The search looks among 11 crystals of three elements for one with a volume per atom of 16.5 Å³, within 0.5 Å³. Each candidate is calculated in turn with revTPSS in VASP. Each candidate's mean atomic mass is known beforehand, as listed below.

```
candidate     structure  mean atomic mass (u)
Na3TaS4           I-43m                    47
GaIn3As4           Pmm2                    89
Si3PbC4            P3m1                    42
TaVC               P3m1                    81
PtRhSi     half-Heusler                   109
Ga2AsN             P3m1                    57
Cd2SeS             R-3m                    84
NaHF2              R-3m                    15
LiNbO3              R-3                    30
CdCN2              R-3m                    38
VMoN2             P-3m1                    44
```

Earlier results for crystals of three elements show that those with a higher mean atomic mass mostly have a larger volume per atom. This trend guided the choice of candidates. The search begins with CdCN2, which gives 13.5 Å³. The result is too low. The next crystal, Ga2AsN, has a higher mean atomic mass of 57 u. It yields 16.7 Å³. This crystal is therefore the one sought.